The goal here is to find the strain along a shortest lattice vector under uniaxial stress at which Sb4Te2SeS3 (single layer) has a minimum direct gap of 0.83 eV, within 0.01 eV. We answer this with LDA, using SIESTA. Before these calculations, the structures had been relaxed with another method, PBEsol. You may choose only among 0, +1, +2 and +4 %, since no other settings can be run.

As a starting point, we take 0 %. The result is 1.01 eV. The first run was made at an extreme setting, and the result was above the target. This leaves settings on one side only. We therefore try +1 % next and obtain 0.97 eV. A linear estimate from the last two runs puts the target near +4.5 %. The nearest setting we can use is +4 %. It gives 0.83 eV. With this result close enough to 0.83 eV, the search ends after three runs.